For SiC (zinc blende), we searched for the pressure yielding a Debye temperature of 1150.88 K within 0.80 K, with each run calculated at the PBEsol level in VASP 6.6.1. Runs can be carried out only at 0, 2, 4 and 8 GPa, with no intermediate settings.

Starting at 0 GPa, we obtain 1146.79 K. With the first run placed at one end of the range of settings and its result too low, all remaining candidates lie on a single side. Among them, 4 GPa comes next, and it gives 1154.93 K. From a straight line through the last two points, the target should lie at roughly 2.0 GPa. The run at 2 GPa, the nearest setting available, yields 1151.02 K. The value is within the tolerance, which ends the search.